**Pressure as a control on the lattice parameter b of C4S3Cl4 (P-1)**

The task: find the pressure at which C4S3Cl4 (P-1) has a lattice parameter b of 7.6720 Å, within 0.0200 Å. We calculate with HSE06+D3 in VASP. The answer has to come from a fixed set of settings, because runs are possible only at 0, 1, 2 and 3 GPa.

Our first setting is 0 GPa. It gives 8.0599 Å. So far the result is too high. We know that pressure usually shortens the lattice parameters. This points us to 1 GPa, and the run there gives 7.8100 Å. A linear estimate from the last two runs points to about 1.6 GPa. We run at 2 GPa, the closest setting we have, and get 7.6659 Å. That value lies close enough to the target, 7.6720 Å, and we stop after three runs.